Using SevenNet 0.13.0 at the SevenNet-l3i5 level, we searched for the biaxial strain in the (10-10) plane giving Al3Ga3SbAs5 (P3m1) a volume per atom of 24.8 Å³, within 0.1 Å³. Calculations can only be run at the following settings: -3, -1.5, 0, +1.5 and +3 %.

A first calculation at +3 % yields 25.7 Å³. Stretching a crystal usually gives it more volume, as is well established. With the value too high, the search moves to 0 % and obtains 24.8 Å³. That falls within the tolerance, which ends the search after two runs.